Matching a wanted electron mean free path at 300 K within crystals of space group I-4m2

I searched 14 crystals of space group I-4m2 for an electron mean free path at 300 K of 5.7 nm, allowing 0.5 nm either way, calculating one candidate at a time with PBEsol in the unnamed plane-wave code.

Each candidate's Drude plasma energy is known from earlier calculations and is given in the following table.

```
candidate  Drude plasma energy (eV)
SrCuPdGe2                      5.46
TiGa2Ag                        4.85
AlCuAu2                        6.49
WMoC                           4.75
TiWC                           3.19
BaMgAl3                        3.83
HfPtRuSi2                      5.01
VMoC                           3.72
AlCu2Pt                        6.89
Ti2Mo2CN                       3.41
Cu2AgIr                        3.03
InAgAu2                        7.52
InCuAg2                        8.73
AlCuRu2                        4.16
```

Among crystals of space group I-4m2, the earlier calculations mostly pair a higher Drude plasma energy with a longer electron mean free path at 300 K. I applied this rule only to crystals of space group I-4m2 when choosing the next candidate. First I calculated AlCuRu2 and got 1.6 nm. Too low. I picked SrCuPdGe2 next, with a higher Drude plasma energy of 5.46 eV, and obtained 5.4 nm. SrCuPdGe2 gives 5.4 nm, close enough to 5.7 nm. In total I needed two runs.